# Ni2PtRuGe4 (Pm): setting the density with the biaxial strain in the (001) plane

We want to find the biaxial strain in the (001) plane at which Ni2PtRuGe4 (Pm) has a density of 10.111 g/cm³, give or take 0.010 g/cm³. To find it, we run PBEsol calculations in the unnamed plane-wave code. The available settings are limited to -1.2, 0, +1.2 and +2.4 %.

At −1.2 %, the first calculation yields 10.204 g/cm³. Our current value is too high, and stretching a crystal usually lowers its density. The search therefore moves to +1.2 %, which gives 10.019 g/cm³. Drawing a straight line through the last two results, we expect the target near 0.0 %. We take the closest available setting, 0 %, and get 10.113 g/cm³. That is within the tolerance, so the search ends here.